**Finding the biaxial strain in the (010) plane that gives TaNbAsP (Pc) a target strain normal to the plane**

I wanted to find the biaxial strain in the (010) plane at which the strain normal to the plane of TaNbAsP (Pc) reaches −0.937 %, within 0.090 %, using MACE-MPA-0 calculations in MACE. In this setup, runs are possible only at -1.6, -0.8, +0.8 and +1.6 %.

Starting point: +0.8 %, result −0.454 %. The value so far is too high. Since a crystal that is stretched in a plane usually gets thinner across it, I moved to +1.6 %, which gave −0.888 %. The result lies within the tolerance of the target, so no further runs are needed.